Finding the share of Li replaced by Na that gives LiF (rock salt) the wanted longitudinal speed of sound

Problem: at which share of Li replaced by Na does the longitudinal speed of sound of LiF (rock salt) reach 6.903 km/s, to within 0.080 km/s? We answer this with PBEsol calculations in VASP. Keep in mind that calculations are available only at 0, 25, 75 and 100 %, so the answer has to be one of these settings.

The first run, at 0 %, gives 7.374 km/s. Result of the first run, at an extreme setting: too high. Settings on one side are therefore excluded, and 25 % is run next. It gives 6.884 km/s. This is within the tolerance, so the search stops here.